# A target formation energy among crystals that contain niobium

Which of 12 crystals that contain niobium has a formation energy of -0.81 eV/atom, within 0.10 eV/atom? The formation energy is calculated for one candidate at a time with PBE in CP2K.

Each candidate's volume per atom is known from earlier calculations. The values are:

```
candidate,structure,volume per atom (Å³)
Zr4HfNb2N7,C2/m,11.78
Hf5Ti5Nb2,Pc,19.70
NbNi4,I4/m,12.17
Ti3NbAl4,P4/mmm,16.37
NbWO5,Amm2,13.75
KLiTaNbO6,R3,12.77
NbCuO3,C2/m,15.81
LuNbPb2O6,Fm-3m,14.62
Sc2TaNbO8,P2,11.85
HfNbGe2,P4/mmm,19.24
NbW2Mo,C2/m,16.46
Nb2GeC,R-3m,14.90
```

To decide which candidate to try, we use what is known about crystals that contain niobium. Earlier results show that those with a larger volume per atom mostly have a higher formation energy.

We start with KLiTaNbO6, which gives -2.59 eV/atom. This is too low, so the next candidate should have a larger volume per atom. We take Hf5Ti5Nb2, whose volume per atom is 19.70 Å³. It gives 0.04 eV/atom. Linear estimate: a volume per atom of about 17.46 Å³. Nearest candidate left: NbW2Mo, with 16.46 Å³. Result: -0.05 eV/atom. The value exceeds the target, so a crystal with a smaller volume per atom comes next. For NbWO5, with 13.75 Å³, the result is -2.38 eV/atom. From the last two results, a straight line points to a volume per atom near 15.58 Å³. NbCuO3 is nearest among those left, with 15.81 Å³, and gives -1.90 eV/atom. The result is below the target. The next choice is a crystal with a larger volume per atom: Ti3NbAl4, at 16.37 Å³. It gives -0.40 eV/atom. No crystal was found. To see why the search stops, compare two facts. First, the results so far and the search rule require a volume per atom between 15.81 Å³ and 16.37 Å³. Second, none of the candidates not yet tried lies in that range. The result nearest to the range was -0.40 eV/atom, for Ti3NbAl4.